### A search among films that contain calcium for a given ionisation energy

This search covers 9 films that contain calcium. We seek an ionisation energy of 4.368 eV within 0.100 eV. Each candidate is calculated in turn with r2SCAN in VASP.

For each candidate, the band gap is known from earlier calculations. The values are as follows.

```
candidate         crystal structure    film  band gap (eV)
Ca2AuBi(110)                Heusler   5.3 Å            0.4
CaBrCl(110)                    P2/m  14.2 Å            5.2
SrCaOsH6(110)                 F-43m   5.2 Å            2.5
CaAl2O4(010)                 P2_1/m   9.4 Å            4.6
Ca3H2I4(100)                 I4/mmm  17.9 Å            3.1
BaSrCa2Sb2O(100)               I4mm   9.6 Å            0.6
CaCd2C3N6(010)                 C2/m   5.3 Å            2.7
Ca2Ge(010)                     Pnma   7.2 Å            0.2
CaBe2As2(11-20)               P-3m1   3.9 Å            2.3
```

For films that contain calcium, band gap and ionisation energy mostly rise together in earlier results. A larger band gap therefore suggests a higher ionisation energy.

First, BaSrCa2Sb2O(100): the ionisation energy is 2.570 eV.

Since the value is too low, we try CaCd2C3N6(010). Its band gap of 2.7 eV is larger. The result is 5.355 eV.

By a straight line through the last two points, the target lies near a band gap of 2.0 eV. We take CaBe2As2(11-20), with 2.3 eV, and obtain 4.643 eV.

We report a negative result. Based on the data and the selection rule, the sought crystal should have a band gap from 0.6 eV to 2.3 eV. The remaining candidates all lie outside this interval. CaBe2As2(11-20) came closest, with 4.643 eV.